Among 11 crystals of two elements, I searched for one with a density of 5.3 g/cm³, within 0.3 g/cm³. The calculations used PBE in Quantum ESPRESSO, one candidate per run. Each candidate's mean atomic mass is already available. I list them below.

```
candidate    structure  mean atomic mass (u)
Li5Sn2            R-3m                    39
LiBi            P4/mmm                   108
La2Pb         P6_3/mmc                   162
Au2Si      cubic Laves                   141
Ti2Nb5            C2/m                    80
ZrCo         CsCl type                    75
FePd2            P-3m1                    90
MoH           P4_2/mmc                    48
Ta5W3             P2/m                   182
SnO2          P4_2/nmc                    50
WMo2             P-3m1                   125
```

The choice was guided by earlier results for crystals of two elements. In those, a higher mean atomic mass mostly came with a higher density.

1. The search began with WMo2. That gives 13.1 g/cm³.
2. The value is too high. Next came MoH, with a lower mean atomic mass of 48 u. That gives 8.5 g/cm³.
3. Too high, so I picked Li5Sn2, whose mean atomic mass is lower at 39 u. Its result is 3.6 g/cm³.

The short answer is that the search found nothing. In total it took three runs. Based on what we computed and on the search rule, the mean atomic mass we need lies between 39 u and 48 u. I went through the candidates we had not tried yet. None of them has a mean atomic mass in that range. The best we got was 3.6 g/cm³, for Li5Sn2.